We search for the biaxial strain in the (0001) plane that brings the volume per atom of CaZn2Sb2 (P-3m1) to 24.97 Å³. The tolerance is 0.03 Å³. All runs use r2SCAN+D4 in the unnamed code. The settings available for runs are -1.5, -1, -0.5 and 0 %, and no others.

A run at 0 % comes first. It gives 25.13 Å³. So far the result is too high. Since stretching a crystal usually gives it more volume, the next run uses -0.5 %. The result is 24.96 Å³. This is within the tolerance of the target, 24.97 Å³. The search ends here, after two runs. By interpolation, the value would be exactly 24.97 Å³ at about -0.471 %.